For KNbSe2 (P6_3/mmc), the biaxial strain in the (0001) plane is sought at which the volume per atom comes to 21.099 Å³, with a tolerance of 0.050 Å³. Each run uses PBEsol as implemented in GPAW 26.7.0. The available runs are restricted to the settings -3, -2, -1 and 0 %.

A first calculation at 0 % gives 22.096 Å³.

The last value was too high. Because stretching a crystal usually gives it more volume, the search continued at -1 %, where the value is 21.763 Å³.

The last two results, joined by a straight line, reach the target at roughly -3.0 %. At -3 %, the nearest available setting, the result is 21.106 Å³.

With this result the target of 21.099 Å³ is met within the tolerance, and the search ends.